The question here is at which biaxial strain in the (0001) plane the mean nearest-neighbour distance of Bi4Sb2Te5Se (P3m1) reaches 3.0765 Å, within 0.0020 Å. It is answered with PBE+D3(BJ) calculations in VASP. Calculations for this entry are available only at 0, +1, +2 and +3 %.

Starting at +3 %, the calculation gives 3.0805 Å. The value so far is too high, and since stretching a crystal usually moves its atoms apart, the next setting to try is +2 %, which gives 3.0712 Å. This search does not end in a match. The results for the neighbouring settings +2 % and +3 % lie on either side of the target of 3.0765 Å, each outside the tolerance. The nearer is +3 % at 3.0805 Å. By linear interpolation, the target corresponds to about +2.6 %.